Runs with PBE in VASP are used to determine the biaxial strain in the (0001) plane at which Li2TaNbO6 (R-3) has a volume per atom of 11.27 Å³, within 0.03 Å³. Runs can be carried out at -1.5, 0, +1.5 and +3 %, and nowhere in between.

A first run at 0 % yields 10.86 Å³. At this stage the result is too low. It is known that stretching a crystal usually gives it more volume, so the search moved to +3 %, which gave 11.29 Å³. This meets the target within the tolerance, so the search is complete after two runs. By interpolation, a value of exactly 11.27 Å³ corresponds to about +2.86 %.